We sought, among 15 crystals that contain oxygen, a crystal with an electronic permittivity of 3.67, within 0.10. The electronic permittivity was calculated for one candidate at a time with r2SCAN in the unnamed code.

The minimum direct gap of each candidate, as known from earlier calculations, is listed in the table below.

| candidate | structure | minimum direct gap (eV) |
|---|---|---|
| GeO2 | rutile | 2.514 |
| CaGeO3 | R-3 | 5.096 |
| Cd2SiGeO6 | R3 | 2.840 |
| Ba2TiSiO6 | Fm-3m | 2.615 |
| ScInO3 | Cm | 3.158 |
| ZrO2 | fluorite | 4.289 |
| YTa3O9 | Pnma | 3.268 |
| LaCuO2 | R-3m | 2.752 |
| SrSnO3 | Imma | 2.608 |
| LiScO2 | P6_3/mmc | 4.344 |
| WPb2O5 | C2/m | 3.587 |
| NbBiO4 | P2/c | 2.549 |
| CsPH2O4 | P2_1 | 6.059 |
| KNbO3 | Amm2 | 3.399 |
| Na2SO4 | Fddd | 5.963 |

Previous results for crystals that contain oxygen show a general tendency for the electronic permittivity to be lower when the minimum direct gap is larger, and candidates were chosen with this in mind.

The calculation for CsPH2O4, the first candidate, gives 2.31.

Being below the target, this result points to a smaller minimum direct gap. LiScO2, with 4.344 eV, was therefore calculated next and gives 3.45.

A linear estimate from the two most recent results places the target near a minimum direct gap of 4.013 eV. The nearest remaining candidate is ZrO2, with 4.289 eV, which yields 5.32.

The search ended without success. Judging from the values already computed and from the rule by which candidates were chosen, a suitable crystal would have its minimum direct gap in the range 4.289 eV to 4.344 eV. No remaining candidate meets this condition. Of those calculated, LiScO2 came closest, at 3.45.